A target effective hole mass among crystals that contain tin

The aim is to find, among 14 crystals that contain tin, a crystal whose effective hole mass is 0.65 mₑ within 0.05 mₑ. We calculate one candidate after another, using r2SCAN in GPAW 26.7.0. The table below gives the band gap for each candidate, as obtained in earlier calculations.

```
candidate	structure	band gap (eV)
In2CdSnP4	I-42m	0.901
SiGeSn2O8	Imm2	2.514
TiSi2SnO8	P3m1	4.270
Si3SnO8	Cmmm	4.416
Si2GeSnO8	Imm2	3.513
K2SnAs2	Ibam	1.323
Ge2Sn6Te2Se5S	Pm	0.938
SnPb2Te2Se	Cm	0.625
K2SnPbCl6	P4/mmm	1.443
Zr3HfSn4S16	P2/m	0.693
TiSnPb2O6	Pmm2	2.731
Hf2SnPbO6	Amm2	2.689
ZrSnSe4	I-4	1.239
BeCdSn2As4	I-42m	0.307
```

To choose the next candidate, we rely on a trend seen in earlier results for crystals that contain tin: a larger band gap mostly comes with a larger effective hole mass.

1. Starting with SnPb2Te2Se, we get 0.13 mₑ.
2. Too low, so we move to a larger band gap and try K2SnPbCl6 (1.443 eV). Its result is 0.14 mₑ.
3. That is too low, so next comes a crystal with a larger band gap: Hf2SnPbO6, whose band gap is 2.689 eV. It gives 0.62 mₑ.

The value agrees with the target within the tolerance, and the search is complete after three runs.